**Tuning the in-plane stress of Li2FeTe2 (P-4m2) by biaxial strain in the (001) plane**

This search concerns Li2FeTe2 (P-4m2): which biaxial strain in the (001) plane gives an in-plane stress of -0.48 GPa, within 0.05 GPa? Each run is a PBE calculation in GPAW. Only the settings -1, -0.5, +0.5 and +1 % are available, so the search is limited to these values.

We start at +1 % and get 0.45 GPa. The current value is too high. From physics, more stretching needs more tensile stress. That points us to -0.5 %, and the run gives -0.23 GPa. A straight line through the last two runs reaches the target at about -1.05 %. The nearest available setting is -1 %, which gives -0.46 GPa. This meets the target of -0.48 GPa within the tolerance. The search is complete.